## Finding the biaxial strain in the (0001) plane that gives PrTiO3 (R-3c) a wanted density

The question here concerns PrTiO3 (R-3c): what biaxial strain in the (0001) plane brings its density to 6.277 g/cm³, give or take 0.010 g/cm³? Calculations with PET-OMat-S, carried out in UPET 0.3.1, provide the answer. In answering it, we can draw only on calculations at -2, -1, 0, +1 and +2 %, the settings at which runs are possible.

Starting at 0 %, we obtain 6.343 g/cm³. The result up to this point is too high. It is known that stretching a crystal usually lowers its density, so the setting has to be shifted accordingly, and with +2 % the calculation gives 6.215 g/cm³. If the last two results are joined by a straight line, the target falls at about +1.0 %. The closest setting on offer is +1 %, which gives 6.283 g/cm³. Since this is within the tolerance, no further runs are needed, and the search ends after three runs.